Using PBEsol in GPAW, we looked for the biaxial strain in the (001) plane at which the density of Cs2TeI6 (Fm-3m) comes to 4.865 g/cm³, allowing a deviation of 0.005 g/cm³. Calculations are available only at 0, +0.8, +1.6 and +2.4 %, so the answer is limited to these settings.

The first run, at 0 %, gives 4.904 g/cm³. So far the result is too high. Because stretching a crystal usually lowers its density, the search continued with +0.8 % and obtained 4.867 g/cm³. This is within the tolerance, which ends the search after two runs.